Crystals of space group C2/m selected by volume per atom

Calculations with PBE+U in VASP, carried out for one candidate at a time, are used to find which of 9 crystals of space group C2/m has a volume per atom of 15.5 Å³ within 0.3 Å³.

The following table gives the known mean atomic mass of every candidate.

```
candidate    mean atomic mass (u)
SrCr2F8                     31.24
BaV4O8                      36.08
BaCoC2O6                    31.63
K2FeTe2O6                   44.11
LiV3Zn2O8                   29.89
Li3CrFe2O6                  23.38
K2Ti7Cr2O19                 27.37
Li3VCo3O8                   25.10
Cs4Rb2Co2O5                 69.26
```

The choice of candidates rests on a trend seen in earlier results for crystals of space group C2/m, where a higher mean atomic mass mostly comes with a larger volume per atom.

The first candidate is K2FeTe2O6, with a volume per atom of 17.7 Å³. Since the result is too high, BaV4O8 is chosen next for its lower mean atomic mass (36.08 u). Its calculation yields 15.3 Å³. With its result inside the tolerance, this crystal is the one sought, and no further candidates are examined.